## Controlling the volume per atom of GaAs (zinc blende) with the strain along [110] under uniaxial stress

For GaAs (zinc blende), we look for the strain along [110] under uniaxial stress that brings the volume per atom to 22.83 Å³, allowing a tolerance of 0.03 Å³. Each run is an r2SCAN calculation in VASP. We are restricted here to a fixed set of settings, namely -2.4, -1.2, 0, +1.2 and +2.4 %.

A first run at −2.4 % gives a value of 22.46 Å³. We know that stretching a crystal usually gives it more volume. With the current value too low, this points to 0 % as the next setting, and the run there gives 22.76 Å³.

We moved in the right direction but did not go far enough. The next run is at +1.2 %, further on, and gives 22.91 Å³. Between 0 % and +1.2 % there is no further setting to try, and the target of 22.83 Å³ sits between their results without either one being close enough. We therefore report 0 %, whose result of 22.76 Å³ is the closer one. If the value changed linearly between the two, the target would be reached at about +0.6 %.

Let us collect the runs from this section in one table, keeping the order in which they were done.

| strain (%) | volume per atom (Å³) |
|---|---|
| −2.4 | 22.46 |
| 0 | 22.76 |
| 1.2 | 22.91 |